# Finding the biaxial strain in the (0001) plane at which Ca2MgZn3O6 (R3) reaches a given volume per atom

In this exercise we look for the biaxial strain in the (0001) plane at which Ca2MgZn3O6 (R3) has a volume per atom of 13.38 Å³, within 0.02 Å³. The calculations are done with rigid-ion Morse in LAMMPS. We are restricted to the settings -3, -2, -1 and 0 %, and no other runs can be performed.

We begin at 0 % and obtain 13.66 Å³.

At this stage the value is too high. It is known that stretching a crystal usually gives it more volume, and so the setting −2 % should bring the value closer to the target. The run gives 13.39 Å³.

The result is within the tolerance of the target, so we stop here, having made two runs.